Finding the biaxial strain in the (10-10) plane at which AlNi2Ag (P3m1) has a given maximum atomic spin moment

Find the biaxial strain in the (10-10) plane for which the maximum atomic spin moment of AlNi2Ag (P3m1) equals 0.311 μB, within 0.004 μB. The calculations use PBE and run in VASP. Calculations are available only at -3.6, -2.4, -1.2 and 0 %.

Start with -1.2 %. The calculation returns 0.334 μB. We are too high, but one run cannot show the way. The next run is at 0 %. It gives 0.353 μB. A straight line through the last two runs reaches the target at about -2.7 %. The nearest setting available is -2.4 %. It gives 0.309 μB. The target of 0.311 μB is reached within the tolerance. The search ends after three runs.